We want to find, among 9 crystals that contain bromine, a crystal with an elastic constant C33 of 151.04 GPa, allowing 4.00 GPa either way. The elastic constant C33 is calculated one candidate after another with PET-OMat-S in UPET.

The table below lists, for each candidate, the formation energy obtained in earlier calculations.

| candidate | structure | formation energy (eV/atom) |
|---|---|---|
| MgCuBiBr | P4/mmm | -0.13 |
| Cd2SbBr | R-3m | -0.28 |
| Ni2SbBr | P-4m2 | 0.07 |
| NaHgBr2 | R-3m | -0.90 |
| Rb4CuPBr3 | P-6m2 | -1.19 |
| KYBr2Cl2 | R3m | -2.12 |
| NiAgAsBr | R3m | -0.09 |
| BaNa2BrN | P4/mmm | -0.70 |
| CsLiBr2 | P4/nmm | -1.79 |

Earlier results for crystals that contain bromine show that those with a higher formation energy mostly have a higher elastic constant C33, and we use this to guide the choice among the candidates.

We start with NaHgBr2, for which the calculation gives 29.96 GPa. This is too low, so we turn to a crystal with a higher formation energy: Ni2SbBr, whose formation energy is 0.07 eV/atom. It gives 148.44 GPa. We have therefore found the crystal we were looking for, after two runs in total.